Target: a density of 2.36 g/cm³ for Si (P6_3/mmc), within 0.01 g/cm³. Variable: pressure. Method: PET-MAD-S 1.6 in UPET 0.3.1. Runs can be made only at 0, 2, 4 and 8 GPa. Settings in between cannot be run.

The search begins at 0 GPa, with a result of 2.31 g/cm³. Because pressure raises the density and the current value is too low, the next setting to try is 2 GPa. This yields 2.36 g/cm³. This lies within the tolerance. The search ends.